I sought the pressure at which the lattice parameter a of FeNi3Si2 (P-3m1) comes to 3.8543 Å with a tolerance of 0.0030 Å, running MACE-MPA-0 calculations in MACE at several settings. Calculations are available only at the following settings: 0, 3, 6 and 12 GPa.

I started the search at 0 GPa, where the value comes out as 3.8873 Å. It is known that pressure usually shortens the lattice parameters. With the current value too high, this points me towards 6 GPa, where the result is 3.8538 Å. This lies within the tolerance of the target, so I end the search here, after two runs. By interpolation, the setting that gives exactly 3.8543 Å lies near 5.91 GPa.